At which pressure does HfTi2GeO8 (P422) attain a mean nearest-neighbour distance of 1.925 Å, within 0.002 Å? The question was addressed by a series of PBE calculations in VASP 6.6.1. The runs are restricted to the settings 0, 5, 10, 15 and 20 GPa.

Starting at 0 GPa gave 1.933 Å. As the result is too high and pressure usually brings the atoms closer together, the search was moved accordingly. With 10 GPa, 1.916 Å was obtained. A straight line through the last two runs reaches the target at about 4.7 GPa. The nearest available setting, 5 GPa, gave 1.924 Å. This is within the tolerance of the target, and the search was ended after three runs.